The goal is to find the biaxial strain in the (0001) plane at which the density for HfTi3NbN5 (R3m) comes to 7.927 g/cm³, within 0.009 g/cm³. I ran PBE calculations in VASP 6.6.1 at several settings. For reference, the setup only allows runs at -1, -0.5, 0, +0.5 and +1 %.

At 0 %, the first calculation comes out at 7.837 g/cm³. As the value is too low and stretching a crystal usually lowers its density, the search shifts to -1 %. That run gave 7.931 g/cm³. Good enough, as it's inside the tolerance, and the search ends there. Interpolated between the runs, the setting for exactly 7.927 g/cm³ is about -0.957 %.